## Finding a target formation energy among crystals of space group I-4m2

We look for a formation energy of -3.3044 eV/atom, within 0.1000 eV/atom, among 11 crystals of space group I-4m2. Each candidate is calculated in turn with r2SCAN in VASP. Here are the mean nearest-neighbour distances of all candidates, taken from earlier calculations.

```json
[
  {"candidate": "ZrHfSiGeO8", "mean nearest-neighbour distance (Å)": 1.757},
  {"candidate": "B3AsN2", "mean nearest-neighbour distance (Å)": 1.706},
  {"candidate": "Ga3B2N5", "mean nearest-neighbour distance (Å)": 1.761},
  {"candidate": "Ga3Sb2As", "mean nearest-neighbour distance (Å)": 2.572},
  {"candidate": "Zn5TeS4", "mean nearest-neighbour distance (Å)": 2.377},
  {"candidate": "Lu2VAsS8", "mean nearest-neighbour distance (Å)": 2.260},
  {"candidate": "SiPb", "mean nearest-neighbour distance (Å)": 2.899},
  {"candidate": "NaTlTe2", "mean nearest-neighbour distance (Å)": 3.197},
  {"candidate": "Lu2TaNbO8", "mean nearest-neighbour distance (Å)": 1.909},
  {"candidate": "ZrTiNb2N4", "mean nearest-neighbour distance (Å)": 2.183},
  {"candidate": "In5As4N", "mean nearest-neighbour distance (Å)": 2.521}
]
```

In previous results for crystals of space group I-4m2, the formation energy is mostly higher when the mean nearest-neighbour distance is larger. That trend guides which candidate to try.

The search begins with NaTlTe2, whose formation energy is -0.3745 eV/atom. That is above the target, so the next candidate has a smaller mean nearest-neighbour distance: Lu2TaNbO8, at 1.909 Å. It gives -3.3713 eV/atom. Since this lies within the tolerance, the search ends with this crystal.